For GeSnBi4Te8 (single layer), we look for the biaxial strain in its plane that brings the mean nearest-neighbour distance to 3.027 Å, to within 0.002 Å, using PBEsol calculations in GPAW. For this, the options are 0, +1.2, +2.4 and +3.6 %, with nothing outside that list.

At +1.2 %, the first result is 3.031 Å. So far the result is too high, and stretching a crystal usually moves its atoms apart. That points to 0 %, and the run there gives 3.021 Å. The search ends without a match. The target of 3.027 Å falls between the results for the neighbouring settings 0 % and +1.2 %, and both miss the tolerance. +1.2 % comes closest with 3.031 Å. Interpolating linearly puts the target at roughly +0.7 %.